**Finding the pressure for a target volume per atom in Al3Cu3Ir2 (P-6m2)**

The task is to find the pressure that gives Al3Cu3Ir2 (P-6m2) a volume per atom of 14.65 Å³. The result may differ from the target by 0.03 Å³. Each run uses PBE in GPAW 26.7.0. The available settings are limited to 0, 2, 4 and 6 GPa.

We begin with a run at 0 GPa. This gives 14.86 Å³. The current value is too high. From physics, pressure lowers the volume per atom. The search therefore moves to 4 GPa. This run gives 14.50 Å³. A linear estimate from the last two runs puts the target near 2.3 GPa. The closest setting that can be used is 2 GPa. The run there gives 14.67 Å³. The result lies within the tolerance. The search took three runs in total.